For Ni3PtGe4 (Cmmm), the pressure is varied until the density comes within 0.02 g/cm³ of 10.13 g/cm³. All runs use PET-OMat-S in UPET. No setting other than 0, 2, 4 and 6 GPa is open for a run.

The search starts at 0 GPa. The result there is 9.83 g/cm³. The last result was too low. The choice of the next setting follows from the fact that pressure raises the density. That setting is 4 GPa. It yields 10.13 g/cm³. This is within the tolerance of the target. The search ends.